At which share of Mg replaced by Cd does MgZnO2 (Pm) have a lattice parameter a of 5.377 Å, within 0.020 Å? To be answered by PBE calculations in VASP 6.6.1. Runs are available only at 0, 33.3, 66.7 and 100 %.

The first calculation, at 66.7 %, gives 5.529 Å. Above target, direction unknown from one point. Second run at 100 % gives 5.668 Å. Estimate by straight line: 30 %. Next run at 33.3 %: 5.383 Å. The result is close enough to 5.377 Å. Search ends.